Dependence of the strain normal to the plane of AlAg2BS4 (I-4) on biaxial strain in the (001) plane

Calculations with r2SCAN in the unnamed plane-wave code serve to find the biaxial strain in the (001) plane that brings the strain normal to the plane of AlAg2BS4 (I-4) to −2.3 %, to within 0.2 %. Calculations are available only at -1.5, -0.75, +0.75 and +1.5 %, so the answer must be chosen from these settings.

Starting at −1.5 % gives 2.1 %. Because a crystal that is stretched in a plane usually gets thinner across it, a value that is too high calls for a move to +0.75 %. That setting gives −1.1 %. A straight line through the two latest results gives about +1.59 % for the target. The nearest available setting, +1.5 %, yields −2.2 %. This meets the target of −2.3 % within the tolerance, and no further runs are needed.